For Si3Sn (P3m1), the thickness of a hydrogen-capped film with (11-20) faces is varied until the ionisation energy is within 0.05 eV of 5.13 eV. All runs use PBEsol in the unnamed code. The data set contains runs at 4, 6, 8 and 10 Å and at no other settings.

The search starts at 4 Å, which gives 5.49 eV. 6 Å is run second. The first run used an extreme setting and gave too high a value, which leaves only settings on one side. The value for 6 Å is 5.10 eV. The result matches 5.13 eV within the tolerance. The search ends after two runs.